The question here is which number of layers gives CdCl2 (R-3m) a minimum direct gap of 3.641 eV, to within 0.020 eV. Calculations with PBE, run in GPAW, are used to answer it. The geometries come from a prior relaxation with PBE+D3(BJ), a method other than the one used for the properties. We can perform runs at 1, 2, 3 and 4 layers, but at no other settings.

Run 1 is made at 4 layers. It gives 3.608 eV. At the outer end of the range, the first run fell short of the target. This leaves one direction open, and the protocol continues with 3 layers. The value obtained there is 3.651 eV. The deviation from the target is now within the tolerance. The search therefore ends after two runs.